Going through films with (11-20) faces that contain sulfur to match an electron affinity

Let's search 16 films with (11-20) faces that contain sulfur for one whose electron affinity comes to 4.46 eV, within 0.07 eV, calculating one candidate at a time with LDA in GPAW. One thing to keep in mind is that the structures were relaxed beforehand with a different method, PBE. So we start from what earlier calculations give for the band gap of each candidate:

\begin{tabular}{lrrr}
\hline
candidate & crystal structure & film & band gap (eV) \\
\hline
MgCdSeS(11-20) & P3m1 & 8.4 Å & 1.96 \\
Ca2Zn2SeS3(11-20) & P3m1 & 4.2 Å & 2.61 \\
CdHgSeS(11-20) & R3m & 8.6 Å & 0.90 \\
Cd2HgSeS2(11-20) & P3m1 & 4.3 Å & 1.61 \\
CdHgTeS(11-20) & – & 8 Å, Te at the surface & 0.67 \\
Cd2TeS(11-20) & – & 8 Å, Te at the surface & 1.69 \\
PbSnS2(11-20) & R-3m & 8.4 Å & 1.03 \\
ZnHg2SeS2(11-20) & P3m1 & 6.2 Å & 1.08 \\
Mg3TeSeS(11-20) & P3m1 & 8.6 Å & 2.14 \\
CdZnS2(11-20) & R3m & 8.0 Å & 1.82 \\
CdS(11-20) & – & 8 Å, S at the surface & 1.69 \\
CdHg2S3(11-20) & P3m1 & 6.3 Å & 1.03 \\
Al2CS(11-20) & R3m & 13.8 Å & 0.81 \\
CdHgS2(11-20) & – & 8 Å, S at the surface & 1.04 \\
MgZnSeS(11-20) & P3m1 & 12.1 Å & 2.13 \\
Be3Se2S(11-20) & – & 11 Å, S at the surface & 4.26 \\
\hline
\end{tabular}

So for films with (11-20) faces that contain sulfur, earlier results say the band gap and the electron affinity mostly move in opposite directions. A larger band gap tends to mean a smaller electron affinity, and we pick on that basis.

First up is Ca2Zn2SeS3(11-20), at 3.21 eV. The result lies below the target. The next candidate therefore has a smaller band gap, namely ZnHg2SeS2(11-20) at 1.08 eV, and gives 4.84 eV. A straight line through the last two results puts the target at a band gap of about 1.44 eV. Of the candidates left, Cd2HgSeS2(11-20) is nearest, at 1.61 eV, and gives 4.41 eV. Here we have it: this crystal is the one we wanted.